Calculations with HSE06 in VASP 6.6.1 are used to search 10 single layers that contain sulfur for one whose electron affinity comes to 5.41 eV, allowing a deviation of 0.06 eV, with one candidate calculated at a time. The crystal structures used in these calculations had previously been relaxed with LDA. Previous calculations supply the band gap of all candidates considered here, which are listed in the following table.

| candidate | band gap (eV) |
|---|---|
| TaVPbS6 | 1.1 |
| ZrSnSe2S2 | 0.0 |
| MoS2 | 2.4 |
| Bi2S3 | 1.7 |
| ZrHfSeS3 | 1.4 |
| GaSBr | 2.4 |
| ZrS2 | 1.9 |
| Pb2SeS | 1.8 |
| TiS2 | 0.5 |
| HfS2 | 2.0 |

Previous results for single layers that contain sulfur suggest an opposing trend: where the band gap is larger, the electron affinity is mostly smaller, and the search draws on this.

For the first candidate, GaSBr, the result is 4.43 eV.

Because the value is below the target, Bi2S3 is tried next, since its band gap of 1.7 eV is smaller. It returns 5.04 eV.

A linear estimate based on the last two results suggests a band gap of about 1.3 eV. Of the remaining crystals, ZrHfSeS3 (1.4 eV) lies nearest to this, and its result is 5.04 eV.

The result is too low, so a candidate with a smaller band gap is needed, and TaVPbS6, at 1.1 eV, gives 5.37 eV.

This crystal thus meets the target of 5.41 eV, which concludes the search.